We seek, among 12 crystals of space group P4/mmm, a crystal whose shear modulus is 68.36 GPa, to within 3.00 GPa. Candidates are calculated one after another with PET-OMat-S in UPET. The following table gives the mean nearest-neighbour distance of the candidates. The values come from earlier calculations.

| candidate | mean nearest-neighbour distance (Å) |
|---|---|
| Ca6SbPN2 | 2.5871 |
| MnNi6Pt5 | 2.6056 |
| Mg3SnTe2S2 | 2.7631 |
| Ba2InAsO6 | 2.1535 |
| Co2Pd5Pt | 2.7311 |
| TiTa2Mo3 | 2.7757 |
| Co7Cu | 2.4805 |
| Cd2TeS | 2.9099 |
| ZnFeCo2 | 2.4509 |
| YSn2Pb | 3.3746 |
| FeCo2SnB | 2.0943 |
| In4CuAu | 2.7988 |

Among crystals of space group P4/mmm, a larger mean nearest-neighbour distance has in earlier results mostly gone together with a lower shear modulus. The search draws on this tendency.

A first calculation for FeCo2SnB gives a shear modulus of 91.10 GPa. The result exceeds the target. We therefore turn to Co7Cu, whose mean nearest-neighbour distance of 2.4805 Å is larger. Its value is 87.59 GPa. Too high a result points to a crystal with a larger mean nearest-neighbour distance. The choice is Co2Pd5Pt, with 2.7311 Å. It yields 66.64 GPa. The result falls within the tolerance around the target. This crystal is therefore the one looked for, found after three runs.